Target: a density of 5.989 g/cm³, within 0.400 g/cm³. The candidates are 14 crystals of two elements. We run r2SCAN calculations in the unnamed plane-wave code, one crystal after another.

The mean atomic mass is already known for every candidate. It is listed below.

| candidate | mean atomic mass (u) |
|---|---|
| NiPd (P4/mmm) | 82.56 |
| PtRu3 (P-6m2) | 124.57 |
| Cu3O4 (I4_1/amd) | 36.38 |
| AlAg (I4_1/amd) | 67.43 |
| Ti3In (P4/mmm) | 64.61 |
| CdAs (NiAs type) | 93.67 |
| Al5Ag (Pmmm) | 40.46 |
| HfO2 (Pca2_1) | 70.16 |
| CaO2 (I4_1/amd) | 24.03 |
| LaS (rock salt) | 85.48 |
| Cu3Pt (Fm-3m) | 96.43 |
| GaPt3 (Cu3Au type) | 163.74 |
| Mn3Ir (P6_3/mmc) | 89.26 |
| Al4Cu3 (C2/m) | 42.65 |

We pick candidates using earlier results for crystals of two elements. In that group, mean atomic masses and densities mostly rise together.

First up is CaO2, with a density of 2.377 g/cm³. The result is below the target. The next candidate should have a higher mean atomic mass. We take Al4Cu3, whose mean atomic mass is 42.65 u, and get 5.179 g/cm³. Since the value is too low, we look for a higher mean atomic mass. Ti3In has 64.61 u. It gives 5.914 g/cm³. This crystal matches the target within the tolerance. The search is done.